Target: a mean nearest-neighbour distance of 2.60 Å (tolerance 0.02 Å) among 12 crystals that contain platinum. I run r2SCAN+SOC in the unnamed code on one candidate after another.

I already have the mean atomic mass for each of them:

```
candidate	structure	mean atomic mass (u)
TaAg2Pt2	Cm	157.37
PtSi	Pnma	111.58
Pd3Pt	I4/mmm	128.59
AgPt7	Fm-3m	184.18
Al6CuPt2	I4/mmm	68.40
PtTeSe	P3m1	133.88
Cs2PtF6	Fm-3m	63.88
YPtSb	half-Heusler	135.25
LiPt7	Fm-3m	171.56
AlPt	P2_13	111.03
Pt7Sb	Fm-3m	185.92
Mg2Pt	I4/mcm	81.23
```

My choice follows earlier results for crystals that contain platinum, in which a higher mean atomic mass mostly came with a larger mean nearest-neighbour distance.

Run 1 is Al6CuPt2, giving 2.52 Å. Too low. I switch to a higher mean atomic mass, choosing AlPt at 111.03 u: 2.60 Å. This crystal meets the target of 2.60 Å, and the search is over.